### Matching a wanted transverse speed of sound within crystals of three elements: a computational search

We search 11 crystals of three elements for one with a transverse speed of sound of 1.14 km/s (to within 0.09 km/s), calculating candidates one by one with PBE+D3(BJ) in VASP.

Earlier calculations provide the following volumes per atom for the candidates.

```
candidate  structure  volume per atom (Å³)
Sb4Te5Se        C2/m                 30.60
Mg2AsI           R3m                 30.64
Sr3MgO4        Pm-3m                 15.68
KNbCl6         F-43m                 29.50
YAlO3           P3m1                 12.04
AgAuS           Cmcm                 19.69
Al4Sb3As       P-43m                 27.48
CuSnO2          I4mm                 15.69
Li2MgO2        P-3m1                  8.31
Mg2PBr           R3m                 26.46
SrCaH4        P4/mmm                 14.53
```

Since earlier results for crystals of three elements mostly pair a larger volume per atom with a lower transverse speed of sound, we choose candidates accordingly. The first candidate is CuSnO2, with a transverse speed of sound of 1.99 km/s. The result is above the target. Next is AgAuS, with a larger volume per atom of 19.69 Å³, giving 1.20 km/s. This is the crystal we were after, which completes the search.